We want the mean nearest-neighbour distance of GaGe2SbTe5 (P3m1) to be 2.9430 Å, give or take 0.0020 Å. The setting we change is the biaxial strain in the (0001) plane. Each run is a rev-vdW-DF2 calculation in VASP 6.6.1. Only a fixed set of settings can be run: -1.5, 0, +1.5 and +3 %.

We start at -1.5 %. The result is 2.9118 Å.

The last value was too low. Since stretching a crystal usually moves its atoms apart, the right move is toward 0 %. The result there is 2.9282 Å.

Draw a straight line through the last two results. It hits the target near +1.4 %. We run at +1.5 %, the closest setting we have, and get 2.9434 Å.

That is within the tolerance, so the search stops here.